Which pressure gives CdO (CsCl type) the mean nearest-neighbour distance we want?

Using PBEsol in VASP 6.6.1, I look for the pressure at which the mean nearest-neighbour distance of CdO (CsCl type) equals 2.4736 Å, within 0.0030 Å. You can choose among 0, 3, 6 and 12 GPa, since these are the settings at which runs can be done.

I start at 12 GPa and get 2.4480 Å.

The current result is too low. I use the fact that pressure usually brings the atoms closer together to choose the side, and run 6 GPa. The result is 2.4734 Å.

That is within the tolerance, which ends the search.